For LiZnAs (half-Heusler), we searched for the pressure yielding a mean nearest-neighbour distance of 2.5301 Å within 0.0100 Å, with each run calculated at the PBEsol level in GPAW. Runs can be carried out only at 0, 4, 8, 12 and 16 GPa, with no intermediate settings.

At 0 GPa, the initial run returns 2.5495 Å. With the current value too high, the choice of the next setting follows from the fact that pressure usually brings the atoms closer together. Accordingly, 8 GPa is calculated next and yields 2.4625 Å. The results at 0 GPa and 8 GPa enclose the target, so we continued at 4 GPa between them, which gives 2.5009 Å. Neither 0 GPa nor 4 GPa, which are adjacent among the available settings, brings the result within the tolerance, even though the target of 2.5301 Å lies between their results. The closest is 0 GPa, with 2.5495 Å. On a straight line between the two results, the target would be reached at about 1.6 GPa.